## Searching among crystals of space group Cmcm for a chosen volume per atom

We go through 10 crystals of space group Cmcm one at a time, computing the volume per atom with PBE+U in VASP 6.6.1, until one lands within 0.30 Å³ of 22.50 Å³.

We already have the mean atomic mass of each candidate, listed here:

| candidate | mean atomic mass (u) |
|---|---|
| Na3Fe2O4 | 27.2 |
| Gd3ZnNi3 | 101.9 |
| Ti2VO5 | 28.3 |
| Sr3CrRu2O9 | 44.1 |
| Gd2Al9Rh3 | 61.9 |
| ZrFe2O5 | 35.4 |
| La3Co2O7 | 53.9 |
| EuZn2In2Pd | 103.1 |
| Gd3BrO4 | 77.0 |
| Gd3AlFe2Ge2 | 94.5 |

Among crystals of space group Cmcm, a higher mean atomic mass mostly goes with a larger volume per atom, according to earlier results. The search uses this to pick candidates.

The calculation for Gd3ZnNi3, our first pick, gives 19.56 Å³. The result lies below the target. Next is EuZn2In2Pd, whose mean atomic mass is higher (103.1 u), and it yields 22.35 Å³. This is the crystal we want, and the search ends.